We look for the pressure that brings the band gap of CaF2 (fluorite) to 13.943 eV within 0.090 eV, calculating with GLLB-SC in GPAW. Before these calculations, the crystal structures had been relaxed with PBEsol. Calculations are available only at the following settings: 0, 5, 10 and 20 GPa.

Starting at 20 GPa, the result is 14.121 eV.

The value obtained at the extreme setting used first is too high. This leaves only the settings on one side to be examined, beginning with 10 GPa, for which the calculation gives 13.649 eV.

Settings 10 GPa and 20 GPa are adjacent, and their results enclose the target of 13.943 eV. Both miss it by more than the tolerance. The best available choice is 20 GPa, which gives 14.121 eV. A straight line between the two points crosses the target near 16.2 GPa.